The task is to find, among 13 tin-doped crystals that contain oxygen, a crystal with a change in volume per atom of 3.3 % to within 0.2 %. Each candidate is calculated in turn with HSE06 in the unnamed code.

The distance to the site's neighbours of each candidate is known from earlier calculations and is listed in the following table.

| candidate | crystal structure | defect | mean distance to neighbours (Å) |
|---|---|---|---|
| NbGaO4 | C2/m | Sn-doped, cell of 36 atoms | 2.05 |
| CaRuPb2O6 | R-3 | Sn-doped, cell of 30 atoms | 2.10 |
| La2BiO2 | I4/mmm | Sn-doped, cell of 25 atoms | 3.94 |
| Y2O3 | C2/m | Sn-doped, cell of 30 atoms | 2.46 |
| CaAl2O4 | P2_1/m | Sn-doped, cell of 28 atoms | 2.16 |
| LiRuBi2O6 | P2_1/c | Sn-doped, cell of 40 atoms | 2.35 |
| LaVO4 | P2_1/c | Sn-doped, cell of 24 atoms | 1.97 |
| Na3InP2O8 | C2/m | Sn-doped, cell of 56 atoms | 1.93 |
| ZrO2 | P2_1/c | Sn-doped, cell of 24 atoms | 2.16 |
| Sc2Ge2O7 | C2/m | Sn-doped, cell of 33 atoms | 1.93 |
| Sr3SiO | Imma | Sn-doped, cell of 40 atoms | 3.62 |
| Sc2O3 | C2/m | Sn-doped, cell of 30 atoms | 2.15 |
| AlAgO2 | R-3m | Sn-doped, cell of 28 atoms | 2.05 |

For tin-doped crystals that contain oxygen, earlier results indicate that the change in volume per atom is mostly smaller where the distance to the site's neighbours is larger, and the search made use of this.

1. Starting with Sn-doped Sc2O3, the calculated change in volume per atom is 1.5 %.
2. The value falls short of the target, so the next candidate has a smaller distance to the site's neighbours. This is Sn-doped Na3InP2O8, with 1.93 Å, and it gives 3.2 %.

Since this result lies within the tolerance, the crystal is the one sought, and no further candidates were needed.